Finding the biaxial strain in the (010) plane that gives CO2 (Ima2) its target strain normal to the plane

This memo tracks a search: for CO2 (Ima2), what biaxial strain in the (010) plane brings the strain normal to the plane to −1.3 % within 0.2 %? Each run uses MACE-MPA-0 in MACE 0.3.16. The settings available for runs are -2, -1, +1 and +2 %, and only those.

Our first run is at +2 %. It comes out at −2.5 %. So far the result is too low. We know that a crystal that is stretched in a plane usually gets thinner across it, so that points to +1 % as the next setting. It gives −1.2 %. That result is within the tolerance, which wraps up the search after two runs.